This entry searches 12 crystals that contain carbon for a mean nearest-neighbour distance of 2.0887 Å within 0.0080 Å. Each candidate is calculated in turn with PBE in SIESTA. The mean atomic mass is already known for each candidate:

| candidate | structure | mean atomic mass (u) |
|---|---|---|
| HfCrCN | Cm | 64.13 |
| NbC | WC type | 52.46 |
| Si7C | Pm | 26.08 |
| Hf2NbC2N | P3m1 | 81.32 |
| NbVC2 | R-3m | 41.97 |
| Ta4AlC3 | P6_3/mmc | 98.35 |
| TaNb3C4 | Cmmm | 63.46 |
| Al8C3N4 | R-3m | 20.53 |
| TiVC2 | P4/mmm | 30.71 |
| SnGeSiC | P3m1 | 57.86 |
| Si4Ge3C3 | Imm2 | 36.63 |
| Ba2Ag2SeC | P-6m2 | 96.90 |

Among crystals that contain carbon, a higher mean atomic mass has mostly gone with a larger mean nearest-neighbour distance in earlier results. The choice of the next candidate relies on this, within crystals that contain carbon only. Starting with NbVC2, the calculated mean nearest-neighbour distance is 2.1502 Å. Above target, so a lower mean atomic mass is needed. Si4Ge3C3, at 36.63 u, gives 2.0909 Å. This crystal is the one sought, and the search ends after two runs.